Which of 10 crystals that contain aluminium has a minimum optical phonon frequency of 42.62 cm⁻¹, to within 3.00 cm⁻¹? To answer this, the minimum optical phonon frequency is calculated for one candidate at a time, with r2SCAN in the unnamed code. Each candidate's volume per atom, known from earlier work of this kind, is given in the table that follows.

```
candidate           volume per atom (Å³)
BaAlGa (P-6m2)                      30.0
AlAuTe2 (I-42d)                     30.0
ScZnAlO4 (R3m)                      10.8
AlInO3 (R3c)                        10.2
AlIn3As2P2 (R3m)                    25.7
AlCuIr (P3m1)                       13.5
BeAl2SiAs4 (I-42m)                  20.9
Ta3Al5 (P4/mmm)                     16.1
AlGa2InSb4 (Pmm2)                   30.5
AlGa3Bi2As2 (Cmm2)                  27.2
```

Among crystals that contain aluminium, a larger volume per atom has mostly gone together with a lower minimum optical phonon frequency in earlier results, and this is used to choose among the candidates.

We start with AlInO3. Its minimum optical phonon frequency is 150.97 cm⁻¹.

As the result lies above the target, the next choice is AlGa2InSb4, with a larger volume per atom of 30.5 Å³. It gives 43.27 cm⁻¹.

This crystal is therefore the one we were looking for, and no further candidates need checking.